### Which of the crystals that contain indium reaches a given band gap

Which of 9 crystals that contain indium has a band gap of 1.871 eV, within 0.080 eV? We calculate the band gap with r2SCAN in VASP 6.6.1, one candidate after another. We use crystal structures that were relaxed beforehand with PBEsol. We start from the known mean atomic mass of the candidates, listed below.

| candidate | structure | mean atomic mass (u) |
|---|---|---|
| AlIn3As4 | P3m1 | 83.89 |
| Ga3InCu4O8 | P-3m1 | 44.14 |
| AlInSe3 | R32 | 75.74 |
| In2CuAuSn6 | C2 | 120.24 |
| In2BiSb | R3m | 140.09 |
| ScTiInC | P-6m2 | 54.91 |
| Al2Ga3InN6 | P3m1 | 38.50 |
| Rb2KInF6 | Fm-3m | 43.88 |
| Al5InP6 | Cm | 36.30 |

For crystals that contain indium, earlier results link a higher mean atomic mass to a mostly smaller band gap, and the search relies on this link. We calculate Ga3InCu4O8 first and obtain 0.907 eV. This is too low, so we turn to a crystal with a lower mean atomic mass: Al2Ga3InN6, with 38.50 u, which gives 1.410 eV. The result is too low. A lower mean atomic mass points to Al5InP6, with 36.30 u, and the calculation gives 1.905 eV. This crystal is the one the search looks for, so it ends here.